This section seeks the biaxial strain in the (001) plane that brings the mean nearest-neighbour distance of AlGaIn3As3P2 (Cm) to 2.456 Å within 0.002 Å, using a series of LDA calculations in CP2K. The set of settings at which calculations were possible is limited to 0, +1, +2 and +3 %.

The search begins at 0 %, where the value obtained is 2.451 Å. Given that the present result is too low, and given that stretching a crystal usually moves its atoms apart, the appropriate next setting is +2 %. It gives 2.468 Å.

A straight line through the last two results reaches the target at about +0.6 %. The nearest available setting is +1 %, which gives 2.459 Å. Between the adjacent settings 0 % and +1 % the result passes the target of 2.456 Å, but neither lies within the tolerance. The nearest result is that of +1 %, namely 2.459 Å. By linear interpolation, the target would be reached at about +0.6 %.